Target: a volume per atom of 8.391 Å³ for LiHF2 (R-3m), to within 0.030 Å³. Variable: biaxial strain in the (0001) plane. Calculations: PBE+D3(BJ), Quantum ESPRESSO 7.5. Calculations are available only at -2, -1, 0, +1 and +2 %.

The search begins at +2 % with a result of 8.826 Å³.

The result is too high. The next setting, 0 %, was taken on the side indicated by the fact that stretching a crystal usually gives it more volume. It gave 8.530 Å³.

The straight line through the previous two results meets the target at roughly −0.9 %, so the next run is at −1 %, the closest setting available. It gives 8.383 Å³.

The deviation from the target 8.391 Å³ is within the tolerance, so the search stops here.